Which of the crystals that contain silicon has the wanted effective hole mass

Which of 10 crystals that contain silicon has an effective hole mass of 0.5 mₑ, within 0.1 mₑ? The effective hole mass is calculated for one candidate at a time with PBEsol in GPAW 26.7.0 with local orbitals. The geometries used here come from an earlier relaxation with r2SCAN. Earlier calculations give the band gap of each candidate. They are listed below.

| candidate | structure | band gap (eV) |
|---|---|---|
| Hf2SiSnO8 | Imm2 | 2.36 |
| SiGeSn2Se4S4 | C2 | 1.74 |
| Si2SnCO8 | C2 | 2.96 |
| CaAgAuSiS4 | C2 | 0.74 |
| Be2SiSnAs4 | I-4 | 0.65 |
| Be2SiGeAs4 | I-4 | 0.60 |
| Be2SiGeAsP3 | P1 | 0.73 |
| Si2GeSnO8 | C2 | 3.42 |
| SiGe3O8 | C2/m | 2.13 |
| Be2SiGeAs2P2 | P1 | 0.67 |

Earlier results for crystals that contain silicon show that a larger band gap mostly goes with a larger effective hole mass. This guides the choice of candidates.

Be2SiGeAsP3 is calculated first. It gives 0.3 mₑ. Too low. SiGeSn2Se4S4 is chosen next for its larger band gap of 1.74 eV. The result is 0.8 mₑ. The result is above the target. The next candidate should have a smaller band gap. CaAgAuSiS4, at 0.74 eV, gives 0.4 mₑ. The target is met by CaAgAuSiS4, whose value is 0.4 mₑ.